To find which of 11 crystals that contain thallium reaches a volume per atom of 11.7 Å³ within 0.8 Å³, calculations with PBE in the unnamed plane-wave code are made candidate by candidate.

Each candidate's mean atomic mass is known beforehand and appears in the table below.

<table>
<tr><th>candidate</th><th>mean atomic mass (u)</th></tr>
<tr><td>Tl2Ge (Pn-3m)</td><td>160.46</td></tr>
<tr><td>CaTl2H2 (P-3m1)</td><td>90.17</td></tr>
<tr><td>Tl3As2 (R-3c)</td><td>152.60</td></tr>
<tr><td>Tl2Sn2H5 (R-3m)</td><td>72.36</td></tr>
<tr><td>TlSi2 (R3m)</td><td>86.85</td></tr>
<tr><td>Rb2Tl4HgSn (I-42m)</td><td>163.47</td></tr>
<tr><td>Al7Tl (Pm-3m)</td><td>49.16</td></tr>
<tr><td>Ta2Tl (cubic Laves)</td><td>188.76</td></tr>
<tr><td>YTl2 (cubic Laves)</td><td>165.89</td></tr>
<tr><td>YTl3Pb (Pm-3m)</td><td>181.85</td></tr>
<tr><td>TlH4 (Fd-3m)</td><td>41.68</td></tr>
</table>

The choice is guided by earlier results for crystals that contain thallium: in these, a higher mean atomic mass mostly comes with a larger volume per atom.

Calculated first, Tl2Sn2H5 gives 18.1 Å³.

Too high a result calls for a lower mean atomic mass, and TlH4, with 41.68 u, gives 11.4 Å³.

The crystal thus meets the target within the tolerance, and the search ended.